The target is a Young's modulus of 60 GPa, with a tolerance of 8 GPa. We compute candidates from 12 crystals of three elements one after the other, using PBE in VASP.

Earlier calculations give the volume per atom for every candidate, as the following table shows.

| candidate | structure | volume per atom (Å³) |
|---|---|---|
| Ag2SiF6 | Fm-3m | 13.530 |
| CaLiMg2 | P4/mmm | 25.829 |
| AlCoCu | I4mm | 11.983 |
| Ca3PF3 | Pm-3m | 21.293 |
| InBN2 | P-4m2 | 10.189 |
| CdFeCo2 | Heusler | 13.275 |
| Ga4SbAs3 | P-43m | 25.280 |
| Zn3Te2S | I-4m2 | 26.188 |
| HfSnO3 | cubic perovskite | 14.139 |
| Y2MgTe4 | P-6m2 | 40.790 |
| TiNbMo2 | C2/m | 16.382 |
| In5AsP4 | R3m | 27.060 |

Among crystals of three elements, a larger volume per atom has mostly gone together with a lower Young's modulus in earlier results, and the search makes use of this.

1. We start with TiNbMo2. The calculation gives 152 GPa.
2. The result lies above the target. We move to a larger volume per atom and choose Zn3Te2S (26.188 Å³), which yields 64 GPa.

That is within the tolerance, so the search has found its crystal.